Which of 12 crystals of space group Amm2 has a band gap of 3.027 eV, within 0.100 eV? To answer this, we calculate the band gap with HSE06 in VASP, one candidate at a time. These calculations start from structures that had been relaxed with r2SCAN, not with the method used for the values themselves. For each candidate we already know the mean atomic mass, as the following table shows.

| candidate | mean atomic mass (u) |
|---|---|
| AlAgS2 | 49.74 |
| Al2In2As3N | 65.30 |
| AlAgSe2 | 73.20 |
| AlAgTe2 | 97.51 |
| AlCd2AgSe4 | 84.44 |
| SiGe7 | 67.06 |
| Hf3TiO8 | 59.28 |
| Ga4Sb3As | 89.89 |
| Al3InN4 | 31.47 |
| CdSnP2 | 73.27 |
| Ag2HgSnSe2S2 | 94.64 |
| TaNb2BiO10 | 52.55 |

Among crystals of space group Amm2, earlier results show a general pattern: where the mean atomic mass is higher, the band gap is mostly smaller. This helps guide the search.

The search starts with Al2In2As3N, which gives 0.000 eV. That is too low, so the next candidate should have a lower mean atomic mass: Al3InN4, at 31.47 u. It gives 3.167 eV. Too high. TaNb2BiO10, with a higher mean atomic mass of 52.55 u, comes next. It yields 2.963 eV. Since the result lies within the tolerance of the target, this is the crystal we were searching for.